Among 12 crystals that contain magnesium, we look for a band gap of 1.13 eV within 0.10 eV, computing each candidate with PBE+D3(BJ) in CP2K. The structures come from a prior relaxation with PBEsol.

For each candidate we already know the mean atomic mass, given below:

| candidate | structure | mean atomic mass (u) |
|---|---|---|
| MgZn4O5 | Cm | 36.58 |
| MgS | rock salt | 28.18 |
| MgZn3CdSe5 | R3m | 72.77 |
| Mg6AsP3 | R-3m | 31.37 |
| Mg2ZnCdO4 | R-3m | 36.30 |
| La2MgO4 | I4/mmm | 52.30 |
| Mg2GeTe2O2 | Cm | 58.35 |
| Lu2MgS4 | spinel | 71.78 |
| MgZnCd3O5 | Cm | 50.69 |
| MgSiN2 | I-42d | 20.10 |
| MgZnCdS3 | P3m1 | 49.71 |
| Mg5Zn3Se8 | R3m | 59.34 |

Among crystals that contain magnesium, a higher mean atomic mass has mostly gone together with a smaller band gap in earlier results, and the search makes use of this.

We begin with Mg2GeTe2O2 and find 0.00 eV. To raise the result, we pick MgZn4O5, whose mean atomic mass is lower at 36.58 u. The calculation gives 1.13 eV. We accept MgZn4O5, which gives 1.13 eV and thus meets the target after two runs.